The Fermi velocity of VNiSi (half-Heusler) depends on the biaxial strain in the (111) plane. We look for the setting that gives 1.39 ×10⁵ m/s, within 0.01 ×10⁵ m/s. Each run uses PBE in VASP 6.6.1. Before these calculations we relax all structures with PBEsol. Only a fixed set of settings is available: 0, +1.5, +3 and +4.5 %.

At +3 % the calculation gives 1.36 ×10⁵ m/s.

This is below the target. We do not yet know the direction, so a second run at +1.5 % follows. It yields 1.40 ×10⁵ m/s.

That is close enough to 1.39 ×10⁵ m/s, and we stop here after two runs.